I want to find, among 13 crystals of four elements, one with a volume per atom of 22.17 Å³ within 0.80 Å³. Each candidate is calculated separately with PBE in GPAW 26.7.0.

Below is the mean atomic mass of every candidate, known before the search.

\begin{tabular}{lr}
\hline
candidate & mean atomic mass (u) \\
\hline
In5SbAs2P2 (Imm2) & 90.8 \\
Zn2SiGeAs4 (I-4) & 66.4 \\
Hf2Ta3WC6 (C2) & 96.3 \\
GaCuSeS (Aem2) & 61.1 \\
Al5NiCuPt2 (P3m1) & 71.9 \\
HfTiW2O8 (Pmmm) & 60.2 \\
AlIn3Sb2As2 (Cm) & 95.6 \\
Ba2ZrHfTe6 (P-3m1) & 131.0 \\
HfTiPb2O6 (R3m) & 73.7 \\
Ti3Ta2NbC6 (C2/m) & 55.9 \\
Ca3Ag3BiP2 (P-6) & 79.4 \\
MnCo2RuGe2 (P-3m1) & 69.9 \\
Si3Ge8Sn2Pb (Cm) & 79.3 \\
\hline
\end{tabular}

I choose using a trend from earlier results for crystals of four elements: where the mean atomic mass is higher, the volume per atom is mostly larger as well. For Ti3Ta2NbC6, my first candidate, I obtain 10.73 Å³. To bring the value up I need a higher mean atomic mass, so I calculate Ca3Ag3BiP2 (79.4 u) and find 22.40 Å³. That matches the target of 22.17 Å³ within the tolerance, so I stop here.